**Si3N4 (I-43d): mean nearest-neighbour distance against biaxial strain in the (001) plane**

At which biaxial strain in the (001) plane does Si3N4 (I-43d) have a mean nearest-neighbour distance of 1.747 Å, within 0.001 Å? To be answered by PBEsol calculations in the unnamed code. Runs are available only at 0, +1, +2 and +3 %.

At +2 %: 1.756 Å. Because stretching a crystal usually moves its atoms apart, a value that is too high calls for a step toward 0 %. Run at 0 %: 1.747 Å. The result is close enough to 1.747 Å. Search ends.